Tuning the band gap of BPO4 (P3_121) by biaxial strain in the (0001) plane

Calculations with HSE06@PBE in GPAW 26.7.0 determine the biaxial strain in the (0001) plane at which the band gap of BPO4 (P3_121) comes to 8.974 eV, within 0.010 eV. Geometries were taken from a prior relaxation with PBEsol. Runs are available only at 0, +1, +2 and +3 %.

Starting at 0 % gives a value of 9.260 eV. With the extreme setting, the first result was too high. The search therefore continued on the one remaining side with +2 %, which gave 9.069 eV. A linear estimate points to roughly +3.0 %, so the next run is at the nearest setting, +3 %. It gives 8.973 eV. The target of 8.974 eV is met within the tolerance, and the search is complete.